Here I looked for the shear strain ε_xy that gives MgTe (zinc blende) a band gap of 2.29 eV, allowing a deviation of 0.01 eV. All runs used PBEsol in the unnamed code. Keep in mind that we can only run the calculations at 0, +0.29, +0.57, +0.86, +1.14, +1.43, +1.71 and +2 %, so the answer has to be one of those settings.

A first run at 0 % gives 2.35 eV. Starting at an extreme setting has a useful consequence here: the value was too high, so every remaining candidate lies on the same side. The next run used +0.86 % and returned 2.29 eV. Since this is within the tolerance, the search is finished, with two runs in total.